Goal of this workflow: a density of 4.992 g/cm³ (within 0.010 g/cm³) for Co2NiSi6 (P-3m1), reached by adjusting the biaxial strain in the (11-20) plane. Each run is a PBE calculation in VASP. Calculations are possible at -1.2, 0, +1.2 and +2.4 %, and at no other settings.

We start at +2.4 % and get 4.784 g/cm³. Running +1.2 % next gives 4.852 g/cm³. This setting was chosen because the value was too low and stretching a crystal usually lowers its density. A straight line through the last two runs reaches the target at about -1.3 %. The nearest available setting is -1.2 %, which gives 4.997 g/cm³. Since the value is within the tolerance, the workflow stops at this point.

All runs are summarised in the following table, kept in the order in which they ran.

```
strain (%)  density (g/cm³)
2.4                   4.784
1.2                   4.852
-1.2                  4.997
```